Among crystals of space group Cm that contain phosphorus, one crystal with the wanted volume per atom

Here, 12 crystals of space group Cm that contain phosphorus are candidates for a volume per atom of 13.8 Å³, with a tolerance of 0.6 Å³. Their volumes per atom are calculated singly with r2SCAN, run in the unnamed plane-wave code, until one fits.

The candidates are listed below together with their mean atomic mass, which is known beforehand.

\begin{tabular}{lr}
\hline
candidate & mean atomic mass (u) \\
\hline
TaNbMo4P6 & 70 \\
B2PN & 17 \\
In6SbAsP4 & 84 \\
B6PN5 & 14 \\
AlB2SbAsP & 46 \\
Al4Ga2As3P2N & 46 \\
Ag10SbPS8 & 74 \\
InB5P6 & 30 \\
GaBP2 & 36 \\
Al4SbAsP2 & 46 \\
In4SbP2N & 82 \\
Al2In2PN3 & 45 \\
\hline
\end{tabular}

The choice of candidates is guided by a trend seen in earlier results for crystals of space group Cm that contain phosphorus, in which a higher mean atomic mass is mostly accompanied by a larger volume per atom.

The first calculation, for B6PN5, yields 6.8 Å³.

With the value below the target, Al2In2PN3 is chosen for its higher mean atomic mass of 45 u. Its result is 15.1 Å³.

A linear estimate from the last two results gives a mean atomic mass of about 40 u. GaBP2 is nearest among those left. Its mean atomic mass is 36 u, and it gives 15.5 Å³.

The outcome for GaBP2 runs against the rule of thumb and takes the value away from the target. Other factors besides the mean atomic mass must play a part, and the search continues. Since the value is too high, the next candidate should have a lower mean atomic mass. InB5P6, with 30 u, gives 13.7 Å³.

This crystal is therefore the one sought, and the search ends here.